Here the question is at which strain along [0001] under uniaxial stress the mean nearest-neighbour distance of Nb3Co7Mo3 (R3m) comes to 2.4613 Å (within 0.0020 Å). Calculations with r2SCAN in the unnamed plane-wave code provide the answer. Runs are available at -2, -1, 0, +1 and +2 % and at no other settings.

Beginning at +1 %, we find 2.4751 Å. The value so far is too high. Since stretching a crystal usually moves its atoms apart, the next run moved to -1 %, which gave 2.4622 Å. This is close enough to 2.4613 Å to satisfy the tolerance, and the search stops at this point.